Among 10 crystals of four elements, we seek a crystal whose bulk modulus equals 95 GPa to within 10 GPa. Candidates are calculated one after the other with PBEsol, using Quantum ESPRESSO. From earlier calculations, the volume per atom of the candidates is as follows.

| candidate | structure | volume per atom (Å³) |
|---|---|---|
| MgZnCdS3 | P3m1 | 22.12 |
| Pb4TeSe2S | Pmmm | 28.87 |
| SrLaCu4Si4 | Cmmm | 16.64 |
| HfSi2GeO8 | C222 | 10.43 |
| TiTa2CN2 | P-6m2 | 10.51 |
| Cs2IBrO6 | Cm | 19.64 |
| AlGa2SbAs2 | I-4m2 | 24.59 |
| Na2TaNbO6 | P4/mmm | 12.22 |
| SrCaZnN2 | Cmcm | 17.13 |
| HfTa3CN3 | Pm-3m | 10.78 |

In earlier results for crystals of four elements, the volume per atom and the bulk modulus mostly move in opposite directions, a larger volume per atom corresponding to a lower bulk modulus. This trend directs the search.

1. The first candidate is Na2TaNbO6, whose bulk modulus comes out as 202 GPa.
2. Too high a result calls for a larger volume per atom. The candidate Cs2IBrO6, at 19.64 Å³, gives 20 GPa.
3. A straight line through the last two results places the target at a volume per atom of about 16.58 Å³. Of the remaining candidates, SrLaCu4Si4 comes nearest (16.64 Å³), and it gives 108 GPa.
4. The last two results, connected by a straight line, point to a volume per atom of about 17.08 Å³. The next candidate is therefore SrCaZnN2, whose volume per atom of 17.13 Å³ is closest. Its result is 79 GPa.

The four runs made did not yield the wanted crystal. Its volume per atom is expected to lie between 16.64 Å³ and 17.13 Å³, an estimate based on the results so far and on the rule that directed the search. Every untried candidate lies outside this interval. The closest value obtained was 108 GPa, for SrLaCu4Si4.